At which biaxial strain in the (001) plane does the band gap of Cd2SeS (P-4m2) come to 2.10 eV, within 0.01 eV? We answer this with mBJ calculations in VASP. The structures used here come from a relaxation with PBE. Only the following settings can be computed: -3.6, -2.4, -1.2 and 0 %.

A run at 0 % comes first. It returns 2.14 eV. An extreme setting was tried first. The value there is too high. Only one direction is left open. Setting -2.4 % is run next. It yields 2.08 eV. Draw a straight line through the last two points. It meets the target near -1.6 %. At -1.2 %, the closest setting, we get 2.10 eV. This is within the tolerance. The search ends.